**Matching a wanted maximum zone-centre phonon frequency without LO shift within crystals of two elements**

The task is to find, among 15 crystals of two elements, one with a maximum zone-centre phonon frequency without LO shift of 263.14 cm⁻¹ (within 20.00 cm⁻¹). Candidates are calculated one by one using r2SCAN+D3(BJ) in the unnamed plane-wave code. For reference, the table below gives the volume per atom of the candidates, taken from earlier calculations.

| candidate | structure | volume per atom (Å³) |
|---|---|---|
| La2S3 | P-3m1 | 26.443 |
| SnO | P4/nmm | 17.236 |
| ZrS2 | CdI2 type | 22.733 |
| ZnS | P6_3mc | 19.276 |
| GeO2 | rutile | 9.239 |
| MoS2 | P6_3/mmc | 17.894 |
| La2O3 | P-3m1 | 16.258 |
| La2Se3 | P-3m1 | 29.846 |
| SnS2 | CdI2 type | 23.014 |
| MgO | rock salt | 9.155 |
| ZrO2 | P4_2/nmc | 11.191 |
| TiO2 | I4_1/amd | 11.308 |
| HfS2 | CdI2 type | 22.352 |
| WS2 | P6_3/mmc | 17.969 |
| H4C5 | P2_1/c | 9.162 |

Among crystals of two elements, a larger volume per atom has mostly gone with a lower maximum zone-centre phonon frequency without LO shift in earlier results. That guides the choice here. The first candidate is La2O3. Its maximum zone-centre phonon frequency without LO shift comes out at 445.38 cm⁻¹. Since the result is too high, we turn to MoS2, which has a larger volume per atom (17.894 Å³). It gives 476.01 cm⁻¹. The rule of thumb fails for MoS2, whose result moved away from the target. The volume per atom is clearly not the whole story. Since the result is too high, we turn to ZnS, which has a larger volume per atom (19.276 Å³). It gives 346.86 cm⁻¹. The linear estimate is a volume per atom of about 20.172 Å³. HfS2, whose volume per atom is 22.352 Å³, comes nearest and gives 335.97 cm⁻¹. The last result sits above the target. Next comes SnS2, with its larger volume per atom of 23.014 Å³, and it gives 345.17 cm⁻¹. SnS2 went the wrong way, which shows that the volume per atom alone does not settle it. Since the result is too high, we turn to La2S3, which has a larger volume per atom (26.443 Å³). It gives 269.55 cm⁻¹. Found it after six runs. The search ends.